The compressive stress along z needed for a given volume per atom of Mg2Ge (antifluorite)

Calculations with PBEsol in the unnamed plane-wave code are used to find at which compressive stress along z the volume per atom of Mg2Ge (antifluorite) equals 21.94 Å³, within 0.04 Å³. Calculations are available only at -5, -3, -1 and 0 GPa.

The calculation at -1 GPa, the first in the series, gives 21.62 Å³. The result lies below the target. Since one run cannot show the direction, a second one is made at 0 GPa. It yields 21.48 Å³. The last two runs, joined by a straight line, point to about -3.3 GPa. The nearest setting on offer is -3 GPa. It gives 21.91 Å³. That is close enough to the target of 21.94 Å³, and the search stops here.